To find a crystal among 12 crystals of space group R-3 with a band gap of 2.7 eV (within 0.2 eV), I calculated candidates one at a time using rev-vdW-DF2 in VASP. Based on earlier calculations, the candidates have the following mean nearest-neighbour distance:

| candidate | mean nearest-neighbour distance (Å) |
|---|---|
| Ge2H2O3 | 1.6262 |
| CrBr3 | 2.5026 |
| GeSnO3 | 2.0227 |
| CrGeTe3 | 2.6098 |
| Ni5AuSn6 | 2.5671 |
| Si2H2O3 | 1.5397 |
| LiCoPO4 | 1.6543 |
| FePTe3 | 2.4753 |
| InBr3 | 2.7139 |
| Ge2O3 | 1.9250 |
| CdPTe3 | 2.5459 |
| ZnPTe3 | 2.5116 |

The choice is guided by a trend seen in earlier results for crystals of space group R-3: a larger mean nearest-neighbour distance mostly goes with a smaller band gap. First up is FePTe3, which gives 0.0 eV. To bring the value up, Ge2O3 is next, as its mean nearest-neighbour distance is smaller (1.9250 Å). The result is 3.0 eV. From a linear estimate, the target should be near a mean nearest-neighbour distance of 1.9800 Å. Among the remaining crystals, GeSnO3 (2.0227 Å) is closest and gives 2.7 eV. With that, the search is over, since this crystal meets the target within tolerance.